Searching crystals that contain aluminium for a wanted band gap

We search 12 crystals that contain aluminium for a band gap of 2.680 eV, within 0.100 eV. Each candidate needs its own calculation. These use PBE in CP2K 2026.2. The structures used here come from an earlier relaxation with PBEsol.

For all candidates, the mean atomic mass is known in advance. It is listed below.

| candidate | structure | mean atomic mass (u) |
|---|---|---|
| TaNbAl2Pb4O12 | I4/mmm | 67.4 |
| YAl8Co4 | I4/mmm | 41.6 |
| YScAl2O6 | R32 | 28.4 |
| YAl5N6 | P3m1 | 25.7 |
| ZrAl3 | I4/mmm | 43.0 |
| AlN | P6_3/mmc | 20.5 |
| YAl4InN6 | Cm | 33.0 |
| Al2RuN3 | Pmmn | 32.8 |
| HfAl2PbO6 | P4/mmm | 53.6 |
| ScAl2BiO6 | I-42m | 40.4 |
| KNa3Al2In2 | P-4m2 | 49.0 |
| Al4PtRh2Ru | P4mm | 76.2 |

The choice is guided by earlier results for crystals that contain aluminium. In those, the mean atomic mass and the band gap mostly move in opposite directions. A higher mean atomic mass therefore points to a smaller band gap.

Al2RuN3 is calculated first. Its band gap is 0.000 eV. The last result is too low. We therefore try AlN, whose mean atomic mass of 20.5 u is lower. This gives 3.453 eV. A linear estimate from the last two results points to a mean atomic mass near 23.3 u. The closest remaining candidate is YAl5N6 (25.7 u). The result is 2.646 eV. The tolerance is met. We have found the crystal we were looking for.